**Finding the biaxial strain in the (001) plane that gives CdP2 (Pna2_1) a prescribed mean nearest-neighbour distance**

Calculations with PBEsol in the unnamed code are used to determine the biaxial strain in the (001) plane at which the mean nearest-neighbour distance of CdP2 (Pna2_1) equals 2.294 Å, within 0.002 Å. Only a limited set of settings is available for the calculations, namely -2.4, -1.2, 0, +1.2 and +2.4 %.

First, the calculation is carried out at -2.4 %. The result is 2.273 Å. It is known that stretching a crystal usually moves its atoms apart. With the current value too low, the setting is therefore moved to -1.2 %, and 2.282 Å is obtained.

From a linear estimate based on the last two results, the target should be reached near +0.4 %. The run is therefore made at 0 %, the closest setting available, and 2.291 Å is obtained. Since the last step did not go far enough, +1.2 % is tried next, in the same direction. The result is 2.300 Å. Between 0 % and +1.2 %, which are neighbours among the available settings, the result passes through 2.294 Å. Neither value is within the tolerance, however. The setting 0 % comes closest, giving 2.291 Å. If a straight line is drawn between the two results, the target is met at about +0.4 %.